Among 9 crystals of space group I-4m2, the search is for a crystal with a mean nearest-neighbour distance of 2.67 Å, allowing 0.02 Å. Each candidate's mean nearest-neighbour distance is computed in turn with PET-MAD-S 1.6 in UPET.

The table below gives the known mean atomic mass of every candidate.

\begin{tabular}{lr}
\hline
candidate & mean atomic mass (u) \\
\hline
In2CuSbS2 & 79.8 \\
ZrTiW2N4 & 70.3 \\
LaGa3Cu & 82.3 \\
Si2Ge3Pb & 80.2 \\
Al2BAs3 & 48.3 \\
LaAlTe3 & 109.7 \\
In2CuAsS2 & 72.0 \\
In2CuPS2 & 64.7 \\
GaGeBiTe4 & 123.1 \\
\hline
\end{tabular}

Among crystals of space group I-4m2, previous calculations indicate that a higher mean atomic mass usually goes with a larger mean nearest-neighbour distance. This trend informs which candidate to examine next.

The first calculation, for Al2BAs3, yields 2.31 Å. With the value below the target, In2CuSbS2 is chosen for its higher mean atomic mass of 79.8 u. Its result is 2.49 Å. Linear estimation gives a mean atomic mass of about 111.3 u for the target. Among the candidates left, LaAlTe3 lies nearest at 109.7 u, and its result is 2.86 Å. The result exceeds the target, and the search turns to a lower mean atomic mass. The choice is LaGa3Cu, at 82.3 u, which yields 2.67 Å. This is the crystal the search was meant to find, and it took four runs to reach it.